Selection of crystals of space group P-3m1 that contain nitrogen by degree of spin polarisation near the Fermi level

This entry searches 13 crystals of space group P-3m1 that contain nitrogen for a degree of spin polarisation near the Fermi level of 6.10 %, allowing a deviation of 1.00 %. Each candidate is calculated separately with PBE in VASP 6.6.1. As a guide, the table below gives the mean atomic mass, which is known for every candidate:

| candidate | mean atomic mass (u) |
|---|---|
| CrWN2 | 65.96 |
| Hf2CrN3 | 75.17 |
| Zr2CrCN2 | 45.74 |
| Ti4Cr2CN | 40.18 |
| HfCrN2 | 64.62 |
| ZrCrN2 | 42.81 |
| Ti2CrCN2 | 31.29 |
| Nb2CrWN4 | 59.71 |
| Hf4Cr2BN | 105.35 |
| Hf4Cr2CN | 105.50 |
| Cr2CN | 32.50 |
| ZrVN2 | 42.55 |
| TaCrN2 | 65.24 |

For crystals of space group P-3m1 that contain nitrogen, previous results indicate that the degree of spin polarisation near the Fermi level is mostly lower where the mean atomic mass is higher. The choice of the next candidate is based on this trend. The search begins with Ti2CrCN2. Its degree of spin polarisation near the Fermi level is calculated to be 13.11 %. The value lies above the target. The search therefore turns to ZrCrN2, whose mean atomic mass of 42.81 u is higher, and obtains 37.67 %. The result for ZrCrN2 moved away from the target, contrary to the rule of thumb. The mean atomic mass is therefore not the only factor, and the search continues. As the result exceeds the target, the next candidate should have a higher mean atomic mass. Hf4Cr2CN, with 105.50 u, gives 1.46 %. The last two results, joined by a straight line, suggest a mean atomic mass of about 97.47 u. Among the candidates not yet calculated, Hf4Cr2BN (105.35 u) is closest. It gives 6.04 %. This crystal therefore meets the requirement, and the search ends.